For ZnNi3C (Pm-3m), the volume per atom depends on the biaxial strain in the (001) plane. The aim is to find the setting that gives 10.865 Å³ within a tolerance of 0.020 Å³, and PBE calculations in Quantum ESPRESSO are used for this. Calculations can be carried out at the following settings only: 0, +1, +2 and +3 %.

A starting value of 10.707 Å³ is obtained at 0 %. The next setting is fixed by the observation that stretching a crystal usually gives it more volume. As the present value is too low, the run is made at +1 %. It gives 10.854 Å³. This is within the tolerance, and the search is ended.